Which of 11 crystals that contain tin has a minimum direct gap of 2.328 eV within 0.070 eV? Candidates are calculated one after the other with rVV10 in the unnamed code. Values of volume per atom for each candidate, from earlier calculations, are listed below.

| candidate | volume per atom (Å³) |
|---|---|
| Sn4Se7S (Cm) | 26.63 |
| SnPbCl4 (P4/nmm) | 26.75 |
| Cd3Sn5O8 (Cm) | 18.39 |
| GeSnS2 (Pmc2_1) | 24.04 |
| TiSnPb2O6 (P4mm) | 14.48 |
| Sn4Se3S (Pm) | 28.11 |
| SnPbTeSe (R3m) | 32.08 |
| GeSnSb4S8 (C2/m) | 24.70 |
| Ge3Sn3Te3SeS2 (Cm) | 28.40 |
| SnS2 (P4_2/nmc) | 26.30 |
| SnH20Se2C8Cl4 (P2_1/c) | 11.67 |

Among crystals that contain tin, a larger volume per atom has mostly been found together with a smaller minimum direct gap in earlier results. This trend is used to select candidates.

For Sn4Se3S, the first candidate, the calculated minimum direct gap is 0.909 eV. Since the value is below the target, Cd3Sn5O8 is chosen next for its smaller volume per atom of 18.39 Å³. It yields 0.632 eV. The result for Cd3Sn5O8 moved away from the target, contrary to the rule of thumb, so the volume per atom is not the only factor. The search continues. Since the value is below the target, SnH20Se2C8Cl4 is chosen next for its smaller volume per atom of 11.67 Å³. It yields 2.258 eV. This meets the target of 2.328 eV, so the search ends with this crystal after three runs.